Target: a minimum direct gap of 1.00 eV, within 0.05 eV, among 8 crystals of space group P6_3/mmc. Each candidate is calculated in turn using BEEF-vdW in VASP. The table sets out the volume per atom of every candidate, as known from earlier calculations.

| candidate | volume per atom (Å³) |
|---|---|
| LiO | 8.3 |
| NaBeBi | 25.5 |
| NaBeP | 17.2 |
| NaBeAs | 19.2 |
| Na2CO3 | 12.7 |
| NaBeSb | 23.6 |
| WTe2 | 27.0 |
| MoTe2 | 26.9 |

Earlier results suggest that, within crystals of space group P6_3/mmc, the minimum direct gap is mostly smaller where the volume per atom is larger. This informs the next choice. The first candidate is NaBeAs, with a minimum direct gap of 1.49 eV. Too high, so the search moves to a larger volume per atom and takes NaBeSb, with 23.6 Å³. The result is 1.63 eV. Contrary to the rule of thumb, the result for NaBeSb moves away from the target, so the volume per atom is only a rough guide. The search continues. As the value is above the target, WTe2 is chosen next for its larger volume per atom of 27.0 Å³. It yields 0.97 eV. That matches the target of 1.00 eV within the tolerance, so this is the crystal looked for, found after three runs.